Using PET-OMat-S in UPET 0.3.1, we searched for the share of Si replaced by Ge giving a longitudinal speed of sound of 7.160 km/s for Si (diamond), to within 0.200 km/s. Only the settings 0, 25, 50, 87.5 and 100 % were accessible to the calculations.

The search began at 100 %, with a result of 4.703 km/s. Because the first run, at an extreme setting, already gave a value that was too low, the search could only move in one direction. 87.5 % came next and gave 4.984 km/s. The previous step fell short, so 25 %, further along, came next. It gave 7.125 km/s. This was within the tolerance, and the search ended after three runs.